At which biaxial strain in the (001) plane does the strain normal to the plane of LaYGa4Pt4 (P4mm) reach 2.788 %, within 0.300 %? We answer this with PET-OMat-S calculations in UPET 0.3.1. Runs are only possible at the settings -2, -1, +1 and +2 %.

A first run at +2 % yields -3.080 %. The current result is too low, and a crystal that is stretched in a plane usually gets thinner across it. The search therefore moves to -1 % and obtains 1.458 %.

A straight line through the two latest runs hits the target near -1.9 %, so the next run is at -2 %. It gives 2.894 %. This matches the target of 2.788 % within tolerance. The search stops after three runs.